# A search among crystals of four elements for a given band gap: progress report

The question is which of 8 crystals of four elements has a band gap of 4.83 eV, within 0.10 eV. We calculate the band gap with SOGGA11-X in VASP, one candidate at a time. We did not relax the structures with the same method. They had been relaxed with PBEsol before these calculations. The mean atomic mass is already known for each candidate and is listed in the table below.

| candidate | structure | mean atomic mass (u) |
|---|---|---|
| Pb3TeSeS | P3m1 | 143.4 |
| Zn3PbSe2S2 | Cmm2 | 78.2 |
| Rb2KNb3O9 | P3m1 | 42.2 |
| Zn3CdSe2S2 | Cmm2 | 66.3 |
| Zn3SnSe2S2 | Cmm2 | 67.1 |
| Ge3TeSeS | Cm | 76.1 |
| Rb2KTa3O9 | P3m1 | 59.8 |
| MgZn3Se2S2 | Cmm2 | 55.3 |

A useful guide comes from earlier results for crystals of four elements: where the mean atomic mass is higher, the band gap is mostly smaller.

We started with Zn3PbSe2S2, which gives 3.21 eV.

This falls short of the target. A candidate with a lower mean atomic mass is needed, and Rb2KNb3O9, with a mean atomic mass of 42.2 u, gives 5.80 eV.

A straight line through the last two results puts the target at a mean atomic mass of about 55.7 u. Of the remaining candidates, MgZn3Se2S2 (55.3 u) comes nearest, and it gives 4.87 eV.

This crystal is the one we were looking for, so the search stops here.